Finding the strain along [001] under uniaxial stress that gave GaN (zinc blende) a set band gap

Aim of this series: the strain along [001] under uniaxial stress giving GaN (zinc blende) a band gap of 2.316 eV within 0.010 eV, found from runs with G0W0@PBE in ABINIT. The calculations started from structures already relaxed with PBE. Only the settings 0, +0.8, +1.6 and +2.4 % were available for runs.

The first run, at 0 %, gave 2.425 eV. The first run had used a setting at one end of the range, and its result was too high. Only settings on one side were left, so +1.6 % came next. It gave 2.339 eV. A linear estimate placed the target at about +2.03 %. The run was made at +2.4 % instead, as the nearest possible setting, and gave 2.291 eV. The search stopped without success. Runs at the neighbouring settings +1.6 % and +2.4 % fell on either side of the target, 2.316 eV, both outside the tolerance. +1.6 % was the closer, with 2.339 eV. By linear interpolation the target corresponded to about +1.98 %.